At what biaxial strain in its plane does HfSe2 (single layer) get a band gap of 0.43 eV, within 0.02 eV? Calculations with PBE+SOC in GPAW 26.7.0 answer that. All calculations start from structures already relaxed with PBEsol. As for the grid, it covers 0, +1, +2 and +4 % and nothing in between, since no other settings could be run.

A first run at 0 % yields 0.28 eV. With the first run at the end of the range already too low, the search could only move one way. Running +2 % gave 0.54 eV. From a linear estimate through the last two runs, the target should be near +1.2 %. The closest available setting, +1 %, gives 0.42 eV. That is within tolerance of the target, so the search stops here.